At which biaxial strain in the (100) plane does the mean nearest-neighbour distance of NiB (Cmcm) come to 1.9035 Å, within 0.0020 Å? We answer this with calculations using PBEsol in GPAW 26.7.0. We restrict the calculations to the settings -2.4, -1.6, -0.8 and 0 %, since the setup admits no others.

Starting at 0 %, we find 1.9351 Å. The current value is too high. Since stretching a crystal usually moves its atoms apart, the search moves to -1.6 %, which gives 1.9048 Å. This is close enough to the target of 1.9035 Å, and the protocol ends after two runs.